**Which of the crystals of three elements has the wanted shear modulus**

The question is which of 14 crystals of three elements has a shear modulus of 59.24 GPa, within 3.00 GPa. I calculated the shear modulus with optB88-vdW in SIESTA 5.4.2, one candidate at a time. The table below lists the mean nearest-neighbour distance of each candidate, as known from earlier calculations.

| candidate | structure | mean nearest-neighbour distance (Å) |
|---|---|---|
| Al3Sb2As | I-4m2 | 2.6206 |
| Pb4Se3S | Pm-3m | 3.1009 |
| GaInSb2 | P-4m2 | 2.7631 |
| Mg3ZnO4 | R-3m | 2.1284 |
| ZnNi2Re | Pmmm | 2.5608 |
| Al2SeS | R3m | 2.4227 |
| CdAsSe3 | R-3 | 2.4842 |
| Mg3ZnO4 | Cmmm | 2.1244 |
| In4Sb3P | P-43m | 2.7363 |
| YGaN2 | R-3m | 2.2854 |
| TaNbAs2 | Imm2 | 2.6422 |
| HfSO | P2_13 | 2.2522 |
| KHgCl3 | cubic perovskite | 2.8835 |
| ZrSeS | P3m1 | 2.6229 |

The earlier results for crystals of three elements point to a trend: a larger mean nearest-neighbour distance mostly goes along with a lower shear modulus. That's what guides the choice here.

1. YGaN2 comes first, at 41.89 GPa.
2. Too low means going to a smaller mean nearest-neighbour distance. For Mg3ZnO4 (R-3m) (mean nearest-neighbour distance 2.1284 Å) the result is 103.10 GPa.
3. Drawing a straight line through the previous two points, the target should be near a mean nearest-neighbour distance of 2.2409 Å. The nearest remaining candidate is HfSO, at 2.2522 Å, which gives 59.84 GPa.

It's within the tolerance, so this is the one. Total: three runs.